A minimum direct gap to order: choosing from crystals that contain selenium

Among 13 crystals that contain selenium, I looked for a minimum direct gap of 1.367 eV to within 0.100 eV, calculating one candidate at a time with rSCAN in VASP 6.6.1. For each candidate, the volume per atom is known from earlier calculations. Here are the values.

```
candidate    structure  volume per atom (Å³)
NaPTeSe           P3m1                  31.7
MgHgTeSe           R3m                  31.0
PbSe2             Pbcn                  31.2
Cd5SeS4         I4/mmm                  20.9
SrAl2Se4          Cccm                  27.1
BeSe       zinc blende                  17.1
Cd5Se4S            R3m                  28.2
MgSe2         P6_3/mmc                  24.7
MgCd4Se5         I-4m2                  28.3
Zn3SeS2           P3m1                  20.5
MgZnSeS           P3m1                  22.7
Pb4Se3S          Pm-3m                  28.6
Tl3AsSe3           R3m                  30.1
```

In earlier results for crystals that contain selenium, a larger volume per atom is mostly paired with a smaller minimum direct gap. I used that pattern to decide which candidate to try.

First up is MgHgTeSe, with a minimum direct gap of 0.626 eV. That is too low, so next comes a crystal with a smaller volume per atom: Pb4Se3S, with 28.6 Å³. It gives 0.476 eV. Against the rule of thumb, the result for Pb4Se3S drifted away from the target. The volume per atom alone does not decide, and I went on. Since the value is too low, I chose MgSe2, with a volume per atom of 24.7 Å³, which is smaller. The result is 0.316 eV. With MgSe2, the value went the wrong way despite the rule of thumb. Clearly the volume per atom is not the whole story, and the search continues. Falling short of the target, I turned to a crystal with a smaller volume per atom, Cd5SeS4 at 20.9 Å³. It gives 1.374 eV. This is the crystal I was looking for, and the search ends after four runs.